### Searching crystals that contain germanium for a target band gap

This part records a search among 11 crystals that contain germanium for a band gap of 2.70 eV, within 0.10 eV. Each candidate was calculated on its own with PW91 in SIESTA. Before these calculations, the crystal structures were relaxed with PBEsol.

The mean atomic mass of each candidate was already known. I list it below.

```
candidate,mean atomic mass (u)
Hf2TaNbGe4 (Pmmm),115.2
Mg2ZrGeO6 (Pmm2),30.8
Hf2SiGeO8 (Pm),48.8
CdGeAs2 (I-42d),83.7
ZrNi6Si3Ge3 (P-6m2),57.3
Cu2GeS3 (Cc),49.3
SiGeO4 (P2_1/c),27.5
GeSn3O8 (Cmmm),46.4
MnRh2Ge (Heusler),83.3
SiGe3O8 (P2/m),31.2
Hf2GeO6 (C2),58.4
```

The choice of candidates follows earlier results for crystals that contain germanium: there, those whose mean atomic mass is higher mostly have a band gap that is smaller. I started with Hf2SiGeO8, whose band gap came out as 2.47 eV. That is too low, so I moved to a crystal with a lower mean atomic mass: GeSn3O8, at 46.4 u. It gave 0.65 eV. The result for GeSn3O8 moved away from the target, against the rule of thumb, so the mean atomic mass is not all that counts here. I carried on with the search regardless. Since the result was too low, the next candidate needed a lower mean atomic mass. I chose SiGeO4, with 27.5 u, and got 2.72 eV. Since this result is within the tolerance, I stopped here. This is the crystal the search was for.